The aim here is to find the biaxial strain in the (100) plane at which the band gap of Ba2TaGaO6 (P4/mmm) reaches 1.24 eV, to within 0.01 eV. This was done with calculations using PBE+rVV10L in VASP 6.6.1. The calculations were limited to the settings -1.2, 0, +1.2 and +2.4 %. Any answer therefore refers to one of these values rather than to a point in between.

At 0 %, the first calculation gives 1.13 eV.

This is too low. One result is not enough to tell which way to move, so a second run was done at -1.2 %, and it gives 1.08 eV.

A linear estimate based on the last two runs gives about +2.6 %. The nearest available setting is +2.4 %, and there the result is 1.25 eV.

This lies close enough to the target of 1.24 eV, and the search was therefore stopped after three runs.